Which of 9 crystals of space group R-3m has a transverse speed of sound of 2.037 km/s, within 0.070 km/s? I calculated the transverse speed of sound with PET-OMat-S in UPET 0.3.1, one candidate at a time. For each candidate, the volume per atom is already known from earlier calculations. I collect these values in the following table.

```
candidate  volume per atom (Å³)
In2AsP                    22.47
ScTlSe2                   26.58
PrY                       34.11
GdYSb2                    30.39
Al2Cu2Ag                  14.55
TiMoN2                     9.84
ErNbC2                    13.07
Sc4GaPt3                  18.33
TlSbTe2                   34.99
```

I relied on a trend seen in earlier results for crystals of space group R-3m: where the volume per atom is larger, the transverse speed of sound mostly falls.

1. The first candidate is ErNbC2, and its transverse speed of sound comes out as 4.009 km/s.
2. Too high, so I looked for a larger volume per atom and took PrY (34.11 Å³). The result is 1.792 km/s.
3. A straight line through the last two results puts the target at a volume per atom of about 31.78 Å³. Of the remaining candidates, GdYSb2 comes closest (30.39 Å³), and it gives 2.124 km/s.

I made three runs in total and did not find the crystal I was looking for. By the rule behind the search and the values obtained, its volume per atom should lie between 30.39 Å³ and 34.11 Å³. None of the candidates left untried falls in that window. The nearest value came from GdYSb2, with 2.124 km/s.